Calculations with MACE-MPA-0 in MACE 0.3.16 are used to answer one question: at which pressure does Rb2O (antifluorite) reach a density of 4.086 g/cm³, within 0.010 g/cm³? Runs can only be made at 0, 0.5, 1, 1.5 and 2 GPa.

Our first run is at 0 GPa. It yields 3.905 g/cm³. Here the result is too low. Since pressure raises the density, we can tell where to look rather than guess. The next run uses 1 GPa, and it yields 4.032 g/cm³. A straight line through the last two runs reaches the target at about 1.43 GPa. The nearest available setting is 1.5 GPa, which gives 4.093 g/cm³. That value is near enough to the target, so we stop after three runs.